Which of the single layers has the wanted electron affinity

This entry looks for an electron affinity of 1.9 eV, to within 0.1 eV, among 12 single layers, calculating one candidate at a time with PBE+D4 in CP2K. Earlier calculations already give the mean nearest-neighbour distance of every candidate, listed below.

| candidate | mean nearest-neighbour distance (Å) |
|---|---|
| Bi2As2Te2SeS3 | 2.6951 |
| Bi4Te2Se3S | 2.9364 |
| Bi2Se3 | 2.9104 |
| Bi3SbTe6 | 3.0691 |
| Sb2Te3 | 3.0391 |
| In2S3 | 2.5030 |
| As2Te2Se | 2.6516 |
| Al2BN3 | 1.5790 |
| AlGaCl6 | 2.3426 |
| InS | 2.5415 |
| CdCl2 | 2.6603 |
| SbPO4 | 1.6374 |

Among single layers, a larger mean nearest-neighbour distance has mostly gone with a larger electron affinity in earlier results, so the choice is made with that in mind.

1. A first calculation on As2Te2Se returns 3.9 eV.
2. The result lies above the target, so the search moves to a smaller mean nearest-neighbour distance. Al2BN3, at 1.5790 Å, gives 1.9 eV.

This is the crystal we were looking for, so the search stops here.